**Finding the strain along [001] under uniaxial stress that gives ScGeSbTe2Se2 (I-4m2) the wanted mean nearest-neighbour distance**

For ScGeSbTe2Se2 (I-4m2), I'm looking for the strain along [001] under uniaxial stress that gives a mean nearest-neighbour distance of 2.836 Å ± 0.002 Å, using PBE in Quantum ESPRESSO. Calculations were possible at -2.4, -1.2, 0, +1.2 and +2.4 %, and at no other settings.

Starting at −2.4 % gives 2.804 Å. The value so far is too low. Since stretching a crystal usually moves its atoms apart, the next run goes to 0 %, which gives 2.837 Å. Good enough. The search ends here, after two runs in total. If one wanted exactly 2.836 Å, interpolation points to about −0.07 %.